Which biaxial strain in the plane normal to [001] gives ZnO (wurtzite) a width of the top valence band of 1.63 eV, within 0.01 eV? To find out, we calculate the width of the top valence band with PBE in the unnamed plane-wave code at several settings. The choice is restricted to 0, +0.51, +2.06, +2.49 and +4.48 %, since these are the only settings at which a run can be made.

Our first calculation is made at +0.51 %. It gives 1.67 eV. We are above the target, and one run cannot show the way. A second run, at 0 %, gives 1.71 eV. The result moved the wrong way, so the next run is at +2.06 %, in the opposite direction. It gives 1.66 eV. The last two points, joined by a straight line, reach the target at about +3.30 %. At +2.49 %, the nearest setting, the result is 1.65 eV. Right direction, not far enough. At +4.48 %, one step further, the result is 1.59 eV. The search ends without a match. Of the two neighbouring settings +2.49 % and +4.48 %, whose results enclose 1.63 eV, +2.49 % comes closest with 1.65 eV, though still outside the tolerance. If we draw a straight line between the two results, it meets the target at about +3.15 %.